# Tuning the lattice parameter c of FeNi3 (Cmmm) by share of Ni replaced by Cu

For FeNi3 (Cmmm), the share of Ni replaced by Cu is sought at which the lattice parameter c equals 2.5028 Å within a tolerance of 0.0005 Å. The calculations use EAM in LAMMPS. At settings other than 0, 4.17, 8.33 and 16.67 %, no runs could be done.

The calculation at 16.67 % serves as a starting point and gives 2.5080 Å. The first run was made at one end of the available range of settings, and its value was too high. Only settings on one side therefore remain, and the next run, at 4.17 %, gives 2.5000 Å.

Drawing a straight line through the two most recent results gives an estimate of about 8.5 %. At the nearest available setting, 8.33 %, the value is 2.5031 Å. This lies within the tolerance, and the search ends after three runs.

All runs of this section are collected in the following table in chronological order.

```
share replaced (%),c (Å)
16.67,2.5080
4.17,2.5000
8.33,2.5031
```